The question is which of 14 crystals that contain silicon has a density of 6.301 g/cm³, within 0.200 g/cm³. We calculate the density for one candidate at a time, with PBEsol in Quantum ESPRESSO 7.5.

The following table gives the known mean atomic mass of the candidates.

```
candidate   structure  mean atomic mass (u)
Si4GeC           P3m1                  32.8
Si2GeN4           R3m                  26.4
NiRuSiGe         P2_1                  65.1
Si5Ge            P3m1                  35.5
HfTiMo2Si4         Pm                  66.3
NbSiC2          P-4m2                  36.3
CoNiSiGe       Pmn2_1                  54.6
LaRu3SiGe      P6/mmm                  90.5
ZrHfSiO6           P2                  43.8
V4Co4Si3Ge      P-43m                  49.7
PtSi4            Ccce                  61.5
Mg2SiO4         P-3m1                  20.1
MgSiSe3           R3c                  57.9
Mn2MoSi       Heusler                  58.5
```

To guide the choice, we rely on a trend seen in earlier results for crystals that contain silicon: where the mean atomic mass is higher, the density is mostly higher as well.

The first candidate is Mg2SiO4. Its density comes out as 3.180 g/cm³.

Too low. The next candidate should have a higher mean atomic mass, so we take V4Co4Si3Ge, whose mean atomic mass is 49.7 u. Result: 6.349 g/cm³.

This crystal is therefore the one we were looking for, and the search ends after two runs.